Matching a required minimum direct gap within crystals of space group Imm2

Sought: one of 13 crystals of space group Imm2 with a minimum direct gap of 3.57 eV, within 0.10 eV. Candidates are calculated one at a time with PBEsol in the unnamed code. The table gives the formation energy of every candidate from earlier calculations.

```
candidate	formation energy (eV/atom)
Zn3SeS2	-0.771
Zn3Te2Se	-0.478
Ga2InN3	-0.358
Be4HgSe4S	-0.675
Sr2CdWO6	-2.386
Al3Sb2P	-0.239
Be4CdSe4S	-0.756
Na3LiAgBr2Cl3	-1.480
SrHf2PbO6	-2.997
Si2GeSnO8	-2.165
Zn4CdTeSe4	-0.578
BaSrZr2O6	-3.370
GaIn4As2P3	-0.218
```

Within crystals of space group Imm2, earlier results show formation energy and minimum direct gap mostly moving in opposite directions, a higher formation energy with a smaller minimum direct gap. This guides the search. For GaIn4As2P3, the first candidate, the minimum direct gap is 0.18 eV. The value falls short of the target, so the next candidate has a lower formation energy. BaSrZr2O6, at -3.370 eV/atom, gives 3.60 eV. That is close enough to the target, and this crystal is the one looked for.